# Elastic constant C33 among crystals that contain cadmium

The task is to find, among 11 crystals that contain cadmium, a crystal whose elastic constant C33 is 199 GPa to within 2 GPa. The elastic constant C33 is computed with PBE in VASP, one crystal after another. Before starting, it helps to collect what earlier calculations tell us about the formation energy of each candidate:

| candidate | structure | formation energy (eV/atom) |
|---|---|---|
| Zn4CdTe2S3 | R3m | −0.5800 |
| Cd4TeSe2S | P3m1 | −0.5600 |
| Cd3Te2S | I-4m2 | −0.4854 |
| CdHg4S5 | I-4m2 | −0.2245 |
| ZnCd2Te2Se | P3m1 | −0.5066 |
| SrAlCdSi2 | P3m1 | −0.1303 |
| CdPb3S4 | R-3m | −0.5221 |
| HfCdO3 | R32 | −2.5020 |
| Cd2TeSe | R3m | −0.5236 |
| HgCdTe2 | P-4m2 | −0.3081 |
| ZnCdGe2O6 | R3 | −1.4776 |

Among crystals that contain cadmium, a higher formation energy has so far mostly gone with a lower elastic constant C33. This guides the choice of the next candidate.

We start with SrAlCdSi2 and obtain 81 GPa.

With the value too low, the next choice is HfCdO3, which has a lower formation energy of −2.5020 eV/atom and gives 200 GPa.

That makes it the crystal we set out to find.